The aim is to find, among 13 films with (11-20) faces, one whose surface energy is 1.51 J/m² to within 0.07 J/m². Each candidate is calculated in turn with MACE-MPA-0, using MACE 0.3.16.

Below is the mean nearest-neighbour distance of each candidate, as found in earlier calculations.

```
candidate         crystal structure    film  mean nearest-neighbour distance (Å)
Al4GaSb5(11-20)                 R3m   6.5 Å                                 2.66
VGe2(11-20)                  P6_222   4.0 Å                                 2.53
GaIn2P3(11-20)                 P3m1   6.1 Å                                 2.45
AlGaInP3(11-20)                P3m1   4.0 Å                                 2.35
ZrHfCN(11-20)                   R3m   8.1 Å                                 2.20
LiNbO3(11-20)                   R3c  10.4 Å                                 1.91
FeCoSi4(11-20)                 R-3m   5.7 Å                                 2.30
MoSi3C4(11-20)                 P3m1   4.7 Å                                 1.85
LaGaO3(11-20)                  R-3c   8.4 Å                                 2.03
Fe2Si(11-20)                  P-3m1   7.8 Å                                 2.37
ScInO3(11-20)                   R3m   5.1 Å                                 2.02
AlGaInSb3(11-20)               P3m1   6.7 Å                                 2.69
NaYO2(11-20)                   R-3m   5.1 Å                                 2.26
```

Past results for films with (11-20) faces point the way: a larger mean nearest-neighbour distance has mostly come with a lower surface energy, and the choice follows from that.

We start with AlGaInSb3(11-20), which gives a surface energy of 0.42 J/m². That is too low, so a crystal with a smaller mean nearest-neighbour distance is next: FeCoSi4(11-20), whose mean nearest-neighbour distance is 2.30 Å. It gives 1.51 J/m². That matches the target of 1.51 J/m², and the search ends after two runs.